This section determines the strain along [010] under uniaxial stress that brings the density of NiPdPt2 (Pmmm) to 15.996 g/cm³, to within 0.005 g/cm³, using PBE as implemented in VASP. Calculations are available only at the settings -3.6, -2.4, -1.2 and 0 %.

Starting at -3.6 %, the calculation produces 16.010 g/cm³.

At this stage the value was too high. It is known that stretching a crystal usually lowers its density. The search therefore turned to -2.4 %, and the result was 15.983 g/cm³. No setting satisfies the tolerance in this case. The results for -3.6 % and -2.4 %, which are neighbours among the available settings, bracket the target of 15.996 g/cm³ without either coming close enough. The best of them is -2.4 %, with 15.983 g/cm³. On a straight line between the two results, the target corresponds to about -3.0 %.